At which pressure does the effective electron mass of TiSnO3 (Amm2) reach 0.92 mₑ, within 0.02 mₑ? Calculations with PBE in SIESTA answer this. The possible settings are 0, 2.5, 5 and 10 GPa, and no others.

The first run, at 0 GPa, gives 1.11 mₑ.

Since the first run was already at an end of the range and came out too high, all remaining settings lie on one side. 2.5 GPa is next and gives 0.99 mₑ.

A straight line through the last two runs reaches the target near 4.0 GPa. The nearest available setting, 5 GPa, gives 0.91 mₑ.

That is within tolerance, so no further run is needed. The search took three runs.